We look for the strain along [001] under uniaxial stress that brings the volume per atom of BaSrHf2O6 (P4/mmm) to 14.33 Å³ (tolerance 0.02 Å³), calculating with SevenNet-l3i5 in SevenNet 0.13.0. Calculations can be done at -2, -1, 0, +1 and +2 % and at no other setting.

We start at +1 % and get 14.61 Å³. We are too high at the moment. Since stretching a crystal usually gives it more volume, 0 % is the sensible next step. It comes out at 14.52 Å³.

A linear estimate from the last two points puts the target near -2.1 %. We run the closest available setting, -2 %, and get 14.34 Å³. That matches 14.33 Å³ within the tolerance, so no more runs are needed.